The question is at which biaxial strain in the (100) plane the minimum direct gap of ScAl6GaN8 (C2/m) reaches 2.74 eV, within 0.01 eV. Calculations with PBEsol in VASP 6.6.1 are used to answer it. Calculations are available only at -1.5, -0.75, 0, +0.75 and +1.5 %.

At +0.75 %, the first calculation gives 2.78 eV.

Since the value is too high and one run gives no trend, a further run follows at +1.5 %. It gives 2.74 eV.

With this value the target is reached within the tolerance. The search is complete.